Here we have 9 crystals of two elements, and we want the one whose c-axis Drude plasma energy is 3.2 eV, give or take 0.2 eV. The c-axis Drude plasma energy of each candidate gets calculated with rev-vdW-DF2 in VASP 6.6.1, one after the other.

We can write down the Fermi velocity for each candidate, since earlier calculations already give it:

| candidate | mean Fermi velocity (×10⁵ m/s) |
|---|---|
| TaS2 (R-3m) | 5.232 |
| IrRu2 (CdI2 type) | 5.903 |
| CoTe2 (CdI2 type) | 5.777 |
| VS2 (R-3m) | 3.081 |
| RhTe2 (CdI2 type) | 6.273 |
| NbS2 (R-3m) | 4.374 |
| PdS2 (CdI2 type) | 4.390 |
| PtRu2 (CdI2 type) | 5.125 |
| IrTe2 (CdI2 type) | 5.708 |

Here is what guides the choice: among crystals of two elements, a higher Fermi velocity mostly goes with a higher c-axis Drude plasma energy, going by earlier results.

The first candidate is IrRu2, and it gives 7.7 eV. The result exceeds the target, and the search turns to a lower Fermi velocity. The choice is PdS2, at 4.390 ×10⁵ m/s, which yields 3.1 eV. So the search is over, since this crystal is the one being looked for.